Among 8 crystals of four elements, we look for a minimum direct gap of 3.0 eV, within 0.1 eV. Calculations with PBEsol in VASP handle one candidate at a time.

Earlier calculations already give the volume per atom of each candidate. The table below lists them.

| candidate | structure | volume per atom (Å³) |
|---|---|---|
| LuYTa2O8 | C2 | 11.924 |
| Mg3Zn3W2N8 | Pm | 12.481 |
| LiZnPS4 | I-4 | 20.805 |
| Al3GaSbAs3 | Ima2 | 24.390 |
| Al2GaInS6 | Pm | 22.763 |
| BaCaZr2O6 | Fm-3m | 14.273 |
| CuCNO | R3m | 11.906 |
| Y2AlIn3N6 | Amm2 | 12.653 |

Among crystals of four elements, a larger volume per atom usually goes with a smaller minimum direct gap. The search uses this as a guide.

1. The first candidate is Al3GaSbAs3. Its minimum direct gap comes out at 0.5 eV.
2. The result is too low. The next pick is BaCaZr2O6, with a smaller volume per atom of 14.273 Å³. It returns 3.2 eV.
3. That is too high, so the next candidate should have a larger volume per atom. The choice is LiZnPS4, whose volume per atom is 20.805 Å³. It gives 3.0 eV.

This crystal is the one the search was looking for.